This entry determines, by G0W0@r2SCAN calculations in VASP, the share of Ba replaced by Sr at which BaO (NiAs type) attains a band gap of 4.201 eV within 0.050 eV. Before these calculations I relaxed the crystal structures with a different method, r2SCAN. Calculations can be done at 0, 33.3, 66.7, 83.3 and 100 % and at no other settings.

The run at 100 % comes first and gives 4.607 eV. The first run used a setting at one end of the available range, and its result was too high. Only the settings on one side of it are left, so I run 83.3 % next. It gives 4.432 eV. From the last two runs, a straight line points to about 61 %. At 66.7 %, the nearest available setting, the result is 4.178 eV. This meets the target of 4.201 eV within the tolerance, so no further run is needed.